Here we have 11 crystals of four elements, and we want the one whose band gap is 4.57 eV, give or take 0.10 eV. The band gap of each candidate gets calculated with HSE06@PBE in GPAW, one after the other. One thing to keep in mind is that the structures were relaxed beforehand with a different method, PBE. Already known for each candidate is its mean atomic mass, shown below.

| candidate | mean atomic mass (u) |
|---|---|
| HfAl2PbO6 (Imm2) | 54 |
| AlIn2AsP2 (Cm) | 66 |
| Hf2SiSnO8 (Cmm2) | 53 |
| Au2SbAsO8 (C2) | 60 |
| ZrHfSn2O8 (P222) | 53 |
| Cs2Sn2I3Br3 (Pmmm) | 112 |
| SiGe3Pb4C8 (I-4m2) | 73 |
| Na2MgSi2O6 (R-3) | 20 |
| Zn2Cd2HgS5 (Cm) | 72 |
| Ba2YInTe5 (Cmc2_1) | 124 |
| ZrTa2HgO8 (Cm) | 65 |

Because earlier results for crystals of four elements show a higher mean atomic mass mostly paired with a smaller band gap, the mean atomic mass guides which candidate to try. The search opens with AlIn2AsP2, with a band gap of 1.39 eV. The result lies below the target. The next candidate therefore has a lower mean atomic mass, namely Na2MgSi2O6 at 20 u, and gives 4.92 eV. That is too high, so a crystal with a higher mean atomic mass comes next: Hf2SiSnO8, with a mean atomic mass of 53 u. It gives 4.52 eV. Here we have it: this crystal is the one we wanted.